I looked for the biaxial strain in the (001) plane at which ZrSiO4 (I4_1/amd) has a minimum optical phonon frequency of 142.60 cm⁻¹, within 1.00 cm⁻¹. The runs used MACE-MPA-0 in MACE 0.3.16. The calculations can only be done at -1, 0, +1 and +2 %, so those are the values to pick from.

At -1 %, the result was 134.43 cm⁻¹.

The first run used a setting at one end of the range, and its value was too low. So only settings on one side are left. Next I tried 0 %. It gives 143.13 cm⁻¹.

So 0 % does it, with 143.13 cm⁻¹. In total I needed two runs.